# Selecting among crystals that contain iron by longitudinal speed of sound

Using EAM in LAMMPS, we calculate the longitudinal speed of sound of 13 crystals that contain iron one by one until a value of 5.029 km/s, within 0.060 km/s, is found.

The following table lists the mean nearest-neighbour distance of the candidates, taken from earlier calculations.

| candidate | mean nearest-neighbour distance (Å) |
|---|---|
| Fe3Co4Pd (Pm) | 2.444 |
| Fe2NiPt (R-3m) | 2.521 |
| FeCoNiPd (Pmmm) | 2.590 |
| FeCoNiCu (Pmm2) | 2.501 |
| FeCo2Ni4Au (Pmm2) | 2.512 |
| TaFe (CsCl type) | 2.620 |
| Fe2Co3Pd3 (P4mm) | 2.526 |
| Fe8Co7Pd (P4/mmm) | 2.462 |
| Fe2PdPt (P3m1) | 2.555 |
| Fe2Pd3Pt3 (P4mm) | 2.679 |
| Fe5Ni (P-3m1) | 2.536 |
| FeCo3Ni4 (P2/m) | 2.497 |
| Fe2Ni9Pt (Cmmm) | 2.474 |

Earlier results for crystals that contain iron show that those with a larger mean nearest-neighbour distance mostly have a lower longitudinal speed of sound. This guides the choice of candidates. We start with FeCo3Ni4, which gives 5.482 km/s. To lower the result, we select Fe2PdPt, with a larger mean nearest-neighbour distance of 2.555 Å. Its value is 4.238 km/s. The linear estimate from the last two results places the target near a mean nearest-neighbour distance of 2.518 Å. The closest remaining candidate is Fe2NiPt, at 2.521 Å, which yields 4.124 km/s. The value for Fe2NiPt lies further from the target than expected from the mean nearest-neighbour distance. This shows that the mean nearest-neighbour distance is not all that counts. The search proceeds. Being below the target, the result calls for a smaller mean nearest-neighbour distance. The next candidate, FeCoNiCu at 2.501 Å, gives 4.972 km/s. This crystal is therefore the one sought, found after four runs.